Finding the strain along [001] under uniaxial stress that gives Ti2Ta2AlRu5 (Amm2) a chosen density

We look for the strain along [001] under uniaxial stress at which the density of Ti2Ta2AlRu5 (Amm2) reaches 11.091 g/cm³ within 0.009 g/cm³, and answer this with r2SCAN calculations in VASP 6.6.1. The available settings are -2, -1, 0, +1 and +2 %, and no others.

The search begins at +2 %, where the result is 11.025 g/cm³.

So far the result is too low, and stretching a crystal usually lowers its density. The search therefore continues with +1 % and obtains 11.073 g/cm³.

The direction is right, but the step is too short. At -1 %, further along, the result is 11.161 g/cm³.

The target lies between the results at -1 % and +1 %, so we try 0 %, which lies between them, and obtain 11.118 g/cm³.

Neither 0 % nor +1 % gives a result within the tolerance, although the target of 11.091 g/cm³ lies between them and no setting exists in between. The nearest result belongs to +1 %, with 11.073 g/cm³, and a straight line through both results meets the target at approximately +0.6 %.